Finding the biaxial strain in its plane that gives ZrTeSe (single layer) a target mean nearest-neighbour distance

We want the mean nearest-neighbour distance of ZrTeSe (single layer) to come to 2.7812 Å, give or take 0.0020 Å, and we look for the biaxial strain in its plane that does this. Each run is a vdW-DF-cx calculation in SIESTA 5.4.2. The available settings are -3, -1.5, 0, +1.5 and +3 %, and no others can be used for a run.

Our first calculation is at 0 %. It gives 2.7594 Å.

At this point the value is too low. Recall that stretching a crystal usually moves its atoms apart. Following this, we move to +3 %, which gives 2.7812 Å.

That is within the tolerance, and the search ends here.